We want the pressure at which the mean nearest-neighbour distance of In4As2PN (P-42m) comes to 2.3511 Å, give or take 0.0010 Å. Calculations with PBEsol in VASP should tell us. The choice is restricted to the settings we can actually run, which are 0, 0.5, 1 and 2 GPa.

At 0 GPa, the first result is 2.3730 Å. So far the result is too high. We know that pressure usually brings the atoms closer together, so that points to 0.5 GPa as the next setting. It gives 2.3674 Å. A linear estimate from the last two points puts the target near 1.96 GPa, so we run the closest setting, 2 GPa, and get 2.3517 Å. Close enough to the target of 2.3511 Å, so we are done after three runs.